At what thickness of a hydrogen-capped film with (001) faces does the band gap of Ge (P4_32_12) come to 1.426 eV, within 0.030 eV? Calculations with PBE in VASP will settle this. We should keep in mind that runs can only be made at the following settings: 5.4, 7.2, 9 and 10.7 Å.

A first run at 10.7 Å yields 1.118 eV.
The first run used a setting at one end of the available range, and its value came out too low. Only settings on one side remain, so the next run uses 7.2 Å. It gives 1.431 eV.
With 1.431 eV at 7.2 Å, the target is met. In total we needed two runs.